Among 16 crystals that contain rubidium, the one sought has an effective electron mass of 0.392 mₑ, allowing 0.010 mₑ. Its effective electron mass is obtained candidate by candidate with PBEsol in GPAW.

The table lists the minimum direct gap for each candidate, known from earlier calculations.

```
candidate	structure	minimum direct gap (eV)
RbInBrCl	P4mm	2.73
Rb2CaSnIBr5	Pmmm	0.99
Rb4PdPtC4	P-3m1	1.30
RbLuS2	R-3m	2.92
RbSr2AsI2	P-6m2	0.81
Rb4ZrSe4	P-43m	2.65
RbAgCl2	P-3m1	2.49
RbTl2BiI6	Fm-3m	2.47
RbBiTe2	R-3m	1.24
Rb2CdPbBr6	P4/mmm	1.79
Rb2CdCl4	I4/mmm	3.65
Rb2InAgCl6	Fm-3m	0.76
RbLaTa2O7	P4/mmm	2.30
RbKS	P4/nmm	2.18
RbKAl2H8	Cmmm	2.32
Rb2CdPbCl6	P4/mmm	2.25
```

The choice is guided by earlier results for crystals that contain rubidium: those with a larger minimum direct gap mostly have a larger effective electron mass. Rb2CdPbCl6 comes first. Its effective electron mass is 0.380 mₑ. With the result too low, RbKAl2H8 is chosen for its larger minimum direct gap of 2.32 eV. It returns 0.394 mₑ. That value meets the target of 0.392 mₑ, so this crystal is the one looked for.